The question is which of 11 crystals of space group R-3c has a minimum direct gap of 2.103 eV, within 0.200 eV. The minimum direct gap is calculated with PBEsol in GPAW 26.7.0, one candidate after the other. Earlier calculations provide the formation energy for all candidates, as listed here.

```
candidate  formation energy (eV/atom)
Sr3As2                          −1.07
YAlSe3                          −1.19
YAlS3                           −1.50
Cr2O3                           −2.01
Ba4ZrO6                         −2.89
ZnCO3                           −1.49
FeBO3                           −1.82
MgTiO3                          −2.91
CdGeO3                          −1.45
YAlO3                           −3.39
LuYO3                           −3.44
```

In earlier results for crystals of space group R-3c, the formation energy and the minimum direct gap mostly move in opposite directions. A higher formation energy points to a smaller minimum direct gap. This guides the search.

We start with YAlSe3. It gives 0.695 eV. The result is below the target. Next is Cr2O3, whose formation energy is lower, at −2.01 eV/atom. It gives 1.456 eV. By a straight line through the last two points, the target lies at a formation energy near −2.71 eV/atom. We pick Ba4ZrO6, with −2.89 eV/atom. It gives 3.126 eV. No crystal was found. The formation energy of the wanted crystal is expected to lie between −2.89 eV/atom and −2.01 eV/atom, given the results and the rule that guided the search. None of the remaining candidates falls there. The nearest value came from Cr2O3: 1.456 eV. The search used three runs in total.